# Tuning the lattice parameter c of Sc3Al3Ga5BN12 (P31m) by share of Ga replaced by In

At which share of Ga replaced by In does Sc3Al3Ga5BN12 (P31m) reach a lattice parameter c of 10.3132 Å, within 0.0200 Å? We determine this by r2SCAN calculations with the unnamed code. In this protocol, the allowed settings are fixed to 0, 40, 60, 80 and 100 %. Intermediate settings cannot be run.

The starting point is 100 %, with a result of 10.7075 Å. The first run used a setting at one end of the available range, and its result came out too high. Only settings on one side are left to try, so the next run uses 80 %. It gives 10.6061 Å.

Drawing a straight line through the last two results, we expect the target near 22 %. The closest setting we can use is 40 %. It gives 10.4336 Å. A straight line through the last two runs reaches the target at about 12 %. The nearest available setting is 0 %, which gives 10.3096 Å. With this, the target of 10.3132 Å is met within the tolerance, and the search stops.